Here we look for a pressure that brings the minimum direct gap of LiInO2 (I4_1/amd) to 3.074 eV. The tolerance is 0.050 eV. The runs use PBEsol in FLEUR. The calculations can be done at 0, 5, 10 and 20 GPa. No other settings are available.

Our first setting is 0 GPa. It gives 2.543 eV. The first run sat at one end of the settings, and the value was too low. There is nowhere to go but the other way. So the next run uses 10 GPa, which gives 2.909 eV.

The value moved toward the target, but not all the way. The next setting is 20 GPa, further on. There we get 3.170 eV. The settings 10 GPa and 20 GPa are neighbours, and the target of 3.074 eV lies between their results. Neither result is within the tolerance, though. The closest is 20 GPa, with 3.170 eV. A straight line between the two results reaches the target at about 16.3 GPa.